Density of Si4Ge5Sn2C (Cm) as a function of pressure

Question: at which pressure does the density of Si4Ge5Sn2C (Cm) reach 4.932 g/cm³, within 0.020 g/cm³? We answer this with PET-MAD-S 1.6 calculations in UPET. Runs are only possible at 0, 2, 4 and 6 GPa.

The search begins at 0 GPa, with a result of 4.699 g/cm³. So far the result is too low. From physics, pressure raises the density. The next setting is chosen on the side this points to. 2 GPa gives 4.817 g/cm³. From a linear estimate, the target lies at about 3.9 GPa. We pick 4 GPa, the nearest available setting, and get 4.925 g/cm³. The result falls within the tolerance. The search is done, with three runs in total.